Target: a volume per atom of 16.23 Å³ for NiCu2Ag3Sn2 (Pmm2), within 0.02 Å³. Variable: biaxial strain in the (001) plane. Method: r2SCAN in VASP 6.6.1. Runs are available only at -2.25, -1.5, -0.75 and 0 %.

The search begins at 0 %, with a result of 16.26 Å³. The value is too high. Since stretching a crystal usually gives it more volume, the next setting is -1.5 %, which gives 16.13 Å³. Bracketed by -1.5 % and 0 %. The run at -0.75 % gives 16.18 Å³. Settings -0.75 % and 0 % are neighbours, and the target 16.23 Å³ falls between their results. Both lie outside the tolerance, so no setting is accepted. 0 % comes closest, with 16.26 Å³. By linear interpolation the target corresponds to roughly -0.28 %.